This study searches 12 crystals that contain cadmium for a volume per atom of 27.867 Å³ within 0.500 Å³. Each candidate is evaluated in turn with PBEsol as implemented in VASP 6.6.1.

The mean atomic mass, already known for every candidate, is listed below.

```
candidate   structure  mean atomic mass (u)
ZnAlCd           P4mm                    68
Al2CdCu         P-3m1                    57
MnCdBi2        P4/nmm                   146
ZnCd2TeSe2       Immm                    96
Cd4S3O          P-43m                    70
Cd3SbP           Pmm2                    98
Cd2GeSnAs4         P1                    89
ZnCdGeO3         P3m1                    50
Zn3CdTe2S2       Amm2                    78
ZrTiCd2O6          R3                    46
Cd5Se4O        I4/mmm                    89
Cd3HgTe4        P-43m                   131
```

In the case of crystals that contain cadmium, earlier work shows that a higher mean atomic mass is largely associated with a larger volume per atom, and the search is steered accordingly.

We begin with ZnCd2TeSe2, for which the volume per atom is 22.476 Å³. As this falls short of the target, a crystal with a higher mean atomic mass is chosen next: Cd3HgTe4, with 131 u, which gives 34.305 Å³. Since the result lies above the target, the next candidate should have a lower mean atomic mass. The choice is Cd3SbP (98 u), giving 26.271 Å³. On the basis of the results obtained and the rule guiding the search, the sought crystal is expected to have a mean atomic mass between 98 u and 131 u. None of the remaining untested candidates falls within this interval, and the search therefore ends without a match after three runs. The closest result was obtained for Cd3SbP, at 26.271 Å³.